The lattice parameter c of SnPb2Se3 (Pmmm) should come to 10.907 Å, within 0.020 Å. Runs with MACE-MPA-0 in MACE search for the pressure that gives it. Settings are limited to 0, 1.5, 3 and 4.5 GPa.

The first run, at 3 GPa, gives 11.007 Å. The current result is too high. This points to 4.5 GPa, because pressure usually shortens the lattice parameters, and the run at 4.5 GPa gives 10.920 Å. That is close enough to the target of 10.907 Å, and the search stops after two runs.